The search covers 10 crystals that contain zinc. Goal: a formation energy of -0.215 eV/atom, within 0.040 eV/atom. Each candidate is run separately with rev-vdW-DF2 in VASP.

The volume per atom of every candidate is known from earlier calculations and listed below.

\begin{tabular}{lr}
\hline
candidate & volume per atom (Å³) \\
\hline
Zn2In2S5 (R3m) & 22.2 \\
Cu2ZnSnS4 (P4mm) & 20.6 \\
ZnPbBiI (P-6m2) & 34.9 \\
ZnGe2SnO4 (Cm) & 13.8 \\
ZnCdPBr (R3m) & 22.5 \\
MgZnCl4 (P-4m2) & 24.9 \\
HgZnTe2 (C2/m) & 31.2 \\
ZnPTe3 (R-3) & 28.2 \\
ZnBi2Te4 (R-3m) & 31.5 \\
ZnPbSeS (Amm2) & 23.6 \\
\hline
\end{tabular}

The choice rests on earlier results for crystals that contain zinc. There, the formation energy is mostly higher where the volume per atom is larger. ZnGe2SnO4 comes first, with a formation energy of -1.249 eV/atom. Too low. A crystal with a larger volume per atom comes next: MgZnCl4, at 24.9 Å³. It gives -1.610 eV/atom. The rule of thumb fails for MgZnCl4, whose result drifted from the target. More than volume per atom is at work. To bring the value up, the next candidate has a larger volume per atom: ZnPbBiI (34.9 Å³). It returns -0.147 eV/atom. Above target, so ZnBi2Te4 is chosen for its smaller volume per atom of 31.5 Å³. It yields -0.209 eV/atom. That matches -0.215 eV/atom within the tolerance, so this is the crystal.